Target: a minimum direct gap of 0.93 eV (within 0.10 eV) among 8 crystals that contain silicon. Candidates are calculated one at a time with HSE06 using VASP. For each candidate, the formation energy is known from earlier calculations:

| candidate | formation energy (eV/atom) |
|---|---|
| CuAgHgSiSe4 (I-4) | -0.392 |
| TiSiO4 (I-4m2) | -2.951 |
| ZnCuAgSiTe4 (I-4) | -0.283 |
| Hf2SiSnO8 (Immm) | -2.889 |
| SiO2 (I4_1/amd) | -2.744 |
| MgCuAgSiSe4 (I-4) | -0.657 |
| SiSnPb2O8 (Immm) | -1.399 |
| GaSiCN (P3m1) | -0.493 |

In earlier results for crystals that contain silicon, those whose formation energy is higher mostly have a smaller minimum direct gap. The selection follows this rule, restricted to crystals that contain silicon.

The search begins with MgCuAgSiSe4, whose minimum direct gap comes out at 1.88 eV.

Above target, so a higher formation energy is needed. ZnCuAgSiTe4, at -0.283 eV/atom, gives 1.00 eV.

This matches the target of 0.93 eV within the tolerance, so the crystal is the one looked for.